The question here is which of 11 bismuth-doped crystals that contain sulfur has a change in volume per atom of 3.94 %, within 0.20 %. We calculate the change in volume per atom for one candidate at a time, using PBE+D3(BJ) in the unnamed code. From earlier calculations, the distance to the site's neighbours of each candidate is already known. The values are listed below.

| candidate | crystal structure | defect | mean distance to neighbours (Å) |
|---|---|---|---|
| Mo4Te3Se2S3 | Cm | Bi-doped, cell of 24 atoms | 2.882 |
| NbMoS4 | Cm | Bi-doped, cell of 36 atoms | 2.953 |
| WS2 | P6_3/mmc | Bi-doped, cell of 24 atoms | 2.874 |
| GeSnSe2S2 | Pm | Bi-doped, cell of 24 atoms | 2.793 |
| GaS | P6_3mc | Bi-doped, cell of 48 atoms | 2.746 |
| NbSn2Se2S4 | P3m1 | Bi-doped, cell of 36 atoms | 3.046 |
| WMo3Se6S2 | Cm | Bi-doped, cell of 24 atoms | 2.715 |
| TiSnS4 | P2/m | Bi-doped, cell of 24 atoms | 2.723 |
| ReMo3S8 | Pmm2 | Bi-doped, cell of 24 atoms | 2.622 |
| PtSnS4 | P-3m1 | Bi-doped, +2% biaxial strain in the (0001) plane, cell of 24 atoms | 2.715 |
| PtSnSeS3 | P3m1 | Bi-doped, −0.8% biaxial strain in the (0001) plane, cell of 24 atoms | 3.063 |

In bismuth-doped crystals that contain sulfur, as earlier results show, the change in volume per atom mostly decreases as the distance to the site's neighbours becomes larger. This served as our guide in the search.

For Bi-doped GaS, the first candidate, the calculated change in volume per atom is 2.38 %. The last result falls short, so we go to Bi-doped ReMo3S8, where the distance to the site's neighbours is smaller (2.622 Å). The calculation gives 5.27 %. To bring the value down, we take Bi-doped WMo3Se6S2, which has a larger distance to the site's neighbours (2.715 Å). This gives 5.17 %. Too high, so we move to a larger distance to the site's neighbours. The candidate Bi-doped TiSnS4 has 2.723 Å and gives 3.91 %. Since this crystal meets the target, we stop here.